Calculations with PBEsol in VASP, one candidate at a time, are to find which of 11 crystals that contain tellurium has an effective electron mass of 1.100 mₑ within 0.040 mₑ.

For each candidate the band gap is known from earlier calculations and appears in the following table.

```
candidate             band gap (eV)
Na2Te (antifluorite)          2.025
Na2TeO3 (P321)                3.009
Sr2GeTe3 (P-3m1)              0.902
LiAlTe2 (I-42d)               2.240
Mg3Zn2CdTe6 (P31m)            1.287
Mg2TeS (R3m)                  1.377
Na2TeO3 (P-3)                 3.209
Mg6Te5Se (Cmmm)               0.518
MgZn2Te3 (I-4m2)              1.449
Cs2TeBrCl5 (I4mm)             2.373
MnCd2Te3 (Cm)                 1.082
```

In crystals that contain tellurium, as earlier results show, the effective electron mass mostly rises with the band gap, being larger where the band gap is larger, and the choice follows this.

1. The search starts with Mg2TeS, which gives 0.224 mₑ.
2. The result is too low, which points to a larger band gap. The next candidate is therefore Na2TeO3 (P-3), with a band gap of 3.209 eV, and it gives 1.101 mₑ.

This is the crystal in question, and no further candidates need be examined.